**ZnS (zinc blende): density controlled by pressure**

The question is which pressure gives ZnS (zinc blende) a density of 4.478 g/cm³, allowing 0.010 g/cm³. It is settled by WC calculations in GPAW. Calculations are available only at the following settings: 0, 1.5, 3, 4.5 and 6 GPa.

At 0 GPa, the starting point, the result is 4.220 g/cm³. The value so far is too low. Since pressure raises the density, the next setting is 1.5 GPa, on the side this points to. It gives 4.296 g/cm³. The last two runs, joined by a straight line, point to roughly 5.1 GPa. 4.5 GPa is the closest setting available and yields 4.437 g/cm³. On a straight line through the previous two results the target falls at about 5.4 GPa. Running at 6 GPa, the nearest setting, gives 4.502 g/cm³. No setting meets the target. Neighbouring settings 4.5 GPa and 6 GPa give results on either side of 4.478 g/cm³, both outside the tolerance. Of the two, 6 GPa comes closest with 4.502 g/cm³, and a linear interpolation places the target at about 5.4 GPa.